Question: at which pressure does the mean nearest-neighbour distance of NiPtSi (P6_3/mmc) reach 2.4097 Å, within 0.0010 Å? The answer is obtained from PBEsol calculations in VASP. Calculations are available only at 0, 2.5, 5, 7.5 and 10 GPa.

The search begins at 5 GPa with a result of 2.4068 Å. It is known that pressure usually brings the atoms closer together. As the value so far is too low, the search continued with 0 GPa. The result was 2.4211 Å. The target is bracketed by the runs at 0 GPa and 5 GPa. A run at 2.5 GPa, in between, yields 2.4138 Å. Between the adjacent settings 2.5 GPa and 5 GPa the result passes the target 2.4097 Å, but neither value is within the tolerance. The nearest result belongs to 5 GPa and is 2.4068 Å. Interpolating linearly, the target would be reached at about 4.0 GPa.